In search of the right biaxial strain in the (001) plane: the minimum direct gap of ZrTi3O8 (Immm)

At which biaxial strain in the (001) plane does the minimum direct gap of ZrTi3O8 (Immm) reach 2.146 eV, within 0.007 eV? Calculations with WC in ABINIT 10.8.3 are used to answer this question. All structures entered the calculations already relaxed, the relaxation having been done with r2SCAN. Within this study, a crystal can be computed at -1, 0, +1 and +2 % only.

Starting at 0 % gives a value of 2.105 eV.

The value falls short of the target. Since one point alone gives no direction, a further run follows at +2 %, yielding 2.008 eV.

A straight line through the last two runs reaches the target at about −0.8 %. The nearest available setting is −1 %, which gives 2.151 eV.

With this result inside the tolerance, the search is complete after three runs.